MgZnO2 (P-4m2): the biaxial strain in the (001) plane at which a target in-plane stress is reached

The in-plane stress of MgZnO2 (P-4m2) is to be brought to -0.890 GPa, within 0.200 GPa, by choice of the biaxial strain in the (001) plane. Runs at several settings are calculated with SevenNet-l3i5 in SevenNet. Only the settings -2, -1, +1 and +2 % can be used for the runs.

The first run is made at -2 %, and -2.118 GPa is obtained. It is known that more stretching needs more tensile stress. With the current value too low, the search was therefore moved to +1 %, which gave 0.916 GPa.

The linear estimate from the last two runs is about -0.8 %. At -1 %, the closest setting available, -1.006 GPa is obtained. The target of -0.890 GPa is reached within the tolerance. No further settings were tried.

The runs described in this section are listed below in chronological order.

| strain (%) | in-plane stress (GPa) |
|---|---|
| -2 | -2.118 |
| 1 | 0.916 |
| -1 | -1.006 |